This section looks for a crystal among 12 crystals of space group P-6m2 whose transverse speed of sound is 3.19 km/s, within 0.10 km/s. Candidates are calculated one after another with PBEsol in VASP 6.6.1. From earlier calculations, the candidates have the following values of the mean nearest-neighbour distance.

| candidate | mean nearest-neighbour distance (Å) |
|---|---|
| Ba3SeS2 | 3.1794 |
| W2MoN3 | 2.1609 |
| HfW5N6 | 2.1555 |
| NbMo3N4 | 2.1603 |
| BaAuAs | 2.8815 |
| RbGe2AsBr2 | 2.9555 |
| TiW2CN2 | 2.1562 |
| RbSn2AsBr2 | 3.1126 |
| RbPb2AsBr2 | 3.1600 |
| V2W3C5 | 2.1456 |
| CaScSiH | 2.3575 |
| MgZnSe2 | 2.5141 |

For crystals of space group P-6m2, earlier results suggest that the transverse speed of sound is mostly lower where the mean nearest-neighbour distance is larger. Candidates are chosen with this in mind. The search begins with NbMo3N4, which gives 5.10 km/s. That is too high, so a crystal with a larger mean nearest-neighbour distance comes next: BaAuAs, with 2.8815 Å. It gives 1.95 km/s. Drawing a straight line through the last two points, the target lies near a mean nearest-neighbour distance of 2.5976 Å. The closest candidate left is MgZnSe2, at 2.5141 Å, with a result of 1.99 km/s. Since the value is below the target, a candidate with a smaller mean nearest-neighbour distance is chosen: W2MoN3, at 2.1609 Å. Its result is 3.47 km/s. Too high. The search turns to CaScSiH, whose mean nearest-neighbour distance of 2.3575 Å is larger, and finds 3.22 km/s. Here the search is complete. This is the crystal that matches 3.19 km/s.